This search concerns 15 films that contain aluminium, of which one with an ionisation energy within 0.06 eV of 6.14 eV is to be found. Each candidate is evaluated separately in GPAW 26.7.0 with HSE06@PBE. The crystal structures used here had previously been relaxed with PBE. Values of band gap from earlier calculations are given for all candidates in the following table.

\begin{tabular}{lrrr}
\hline
candidate & crystal structure & film & band gap (eV) \\
\hline
Al5P4N(100) & Imm2 & 5.6 Å & 1.172 \\
LaAlO3(100) & I4/mcm & 5.4 Å & 5.324 \\
Al2GaAsN2(100) & P2\_1 & 5.2 Å & 2.273 \\
LaAl2BiO6(100) & I-42m & 10.7 Å & 3.825 \\
Al4GaAs2P3(100) & Imm2 & 5.9 Å & 1.060 \\
AlB2N3(010) & Cm & 7.9 Å & 3.607 \\
YAl3N4(100) & C2/m & 19.8 Å & 2.207 \\
Li2AlGaO4(010) & C2/m & 4.3 Å & 3.568 \\
Al2GaAs3(100) & Imm2 & 8.1 Å & 1.824 \\
Al2GaAs2P(010) & Imm2 & 6.0 Å & 1.123 \\
AlGaTlP3(010) & Imm2 & 6.0 Å & 0.975 \\
Al3InO6(100) & – & 12 Å, In at the surface & 4.638 \\
Al2Ga2AsP3(010) & Cm & 9.8 Å & 2.243 \\
AlP(10-10) & wurtzite & 13.5 Å & 2.520 \\
Al2InP3(11-20) & P3m1 & 6.0 Å & 1.337 \\
\hline
\end{tabular}

For films that contain aluminium, earlier results indicate that the ionisation energy is mostly higher where the band gap is larger. The candidates are chosen on this basis. YAl3N4(100) was calculated first and yielded 4.41 eV. To bring the value up, the next pick had a larger band gap. It was LaAlO3(100), whose band gap was 5.324 eV, and the result was 6.83 eV. Joining the last two results by a straight line, the target corresponds to a band gap of approximately 4.435 eV. The calculation for Al3InO6(100), the nearest remaining candidate at 4.638 eV, gave 7.74 eV. The value obtained for Al3InO6(100) runs counter to the rule of thumb, indicating that the band gap is not all that matters. The search is therefore continued. Since the value was above the target, Al2Ga2AsP3(010) was tried next, with a smaller band gap of 2.243 eV. The result was 5.95 eV. A linear estimate from the last two points places the target near a band gap of 2.497 eV. The closest remaining candidate is AlP(10-10), at 2.520 eV, which yielded 6.15 eV. The target of 6.14 eV is thereby met within the tolerance, and this crystal is identified as the one sought.